Selection from crystals of space group Cm by band gap

The search covers 13 crystals of space group Cm, with the aim of finding a band gap of 2.4 eV (tolerance 0.1 eV). Candidates were calculated one after another with LDA in FLEUR. Atomic positions and cell parameters were taken from earlier relaxations with PBEsol. The candidates and their known values of mean atomic mass are given in the table below.

\begin{tabular}{lr}
\hline
candidate & mean atomic mass (u) \\
\hline
Hg6Te5Se & 160.04 \\
GeSiC2 & 31.18 \\
Co2NiRu & 69.41 \\
Ga2InP3 & 57.86 \\
ScInN2 & 46.95 \\
Zn3SnO4 & 47.36 \\
AgSnSb3 & 118.37 \\
WSiGe & 94.85 \\
AlGaIn2N4 & 47.80 \\
TaMoCN & 75.73 \\
MnZnS2 & 46.11 \\
YAl2GaN4 & 33.58 \\
GaInN2 & 53.14 \\
\hline
\end{tabular}

Within crystals of space group Cm, earlier results link a higher mean atomic mass to a smaller band gap in most cases. The candidates were chosen on this basis.

Starting with MnZnS2, the band gap comes out as 0.7 eV. To raise the result, a candidate with a lower mean atomic mass was selected: GeSiC2, with 31.18 u. It gives 2.3 eV. This crystal is the one sought, and the search ends after two runs.